The task is to find which of 14 crystals that contain gallium has a band gap of 4.8 eV, within 0.1 eV. The band gap is calculated one candidate at a time with LDA in CP2K 2026.2. The crystal structures themselves had been relaxed beforehand with a different method, r2SCAN.

The mean atomic mass of every candidate was known beforehand. Here it is:

| candidate | mean atomic mass (u) |
|---|---|
| Zn3GaInO6 (R3m) | 43.33 |
| AlGa2Cd3Bi3Te3 (Cc) | 126.12 |
| Al3GaO6 (R3) | 24.67 |
| Al2Ga3N5 (I-4m2) | 33.32 |
| Al2GaInN4 (Cm) | 36.82 |
| Ga6Sb5P (Pmm2) | 88.18 |
| GaAl3N4 (Pm) | 25.84 |
| GaAsTeS2 (Imm2) | 67.27 |
| GaAlP2 (Cm) | 39.66 |
| Al2Ga2InN5 (Imm2) | 37.83 |
| GaIn5N6 (P3m1) | 60.66 |
| Ga7As5P2 (R3m) | 66.04 |
| Sc4GaIn3N8 (Pm) | 44.13 |
| LaGaO3 (R-3c) | 51.33 |

A helpful pattern from earlier work on crystals that contain gallium is that those with a higher mean atomic mass mostly have a smaller band gap. We can use that to decide which candidate to try. For the first run I took Al2Ga2InN5, and the result is 1.5 eV. Since the value falls short, the next candidate is Al3GaO6, whose mean atomic mass of 24.67 u is lower. The result is 4.8 eV. This crystal is the answer, since its result is within the tolerance of the target.